The aim is to find the pressure at which Si4SnC5 (I-4m2) has a volume per atom of 10.8 Å³, within 0.1 Å³. The volume per atom is calculated with PBEsol in the unnamed plane-wave code. Calculations are available only at 0, 5, 10 and 15 GPa.

A first calculation at 15 GPa gives 10.6 Å³. So far the value is too low. The next setting, 10 GPa, is chosen on the side indicated by the fact that pressure lowers the volume per atom, and it gives 10.8 Å³. The target is reached at 10 GPa, where the value is 10.8 Å³. In total, two runs were made.